**Finding the strain along [010] under uniaxial stress that gives Fe2CoNi4Pt (Pmm2) a target mean nearest-neighbour distance**

The task is to find the strain along [010] under uniaxial stress at which Fe2CoNi4Pt (Pmm2) has a mean nearest-neighbour distance of 2.4593 Å, to within 0.0020 Å. The calculations use PBEsol in VASP. Only 0, +1.5, +3 and +4.5 % can be chosen as settings for a run.

We begin with 0 %, which gives 2.4682 Å. With the first run at one end of the range giving too high a value, the search can only continue toward the other end. The next step is +3 %, which yields 2.4462 Å. The linear estimate from the two latest results is about +1.2 %. The closest setting to that is +1.5 %, which gives 2.4579 Å. That is close enough. The setting we were looking for is +1.5 %, with 2.4579 Å, found in three runs.